This entry seeks the biaxial strain in the (010) plane at which GaAlAs2 (C222) has a density of 4.546 g/cm³. A deviation of 0.008 g/cm³ is accepted. The runs use GFN1-xTB in tblite. Runs are available only at the following settings: -1.5, 0, +1.5 and +3 %.

The search starts at 0 %. The value there is 4.487 g/cm³. The result up to now is too low. The relevant fact is that stretching a crystal usually lowers its density. This points toward -1.5 %. At -1.5 % the value is 4.551 g/cm³.

This value counts as a match for the target of 4.546 g/cm³. The search ends here. Interpolation between the runs puts exactly 4.546 g/cm³ at about -1.38 %.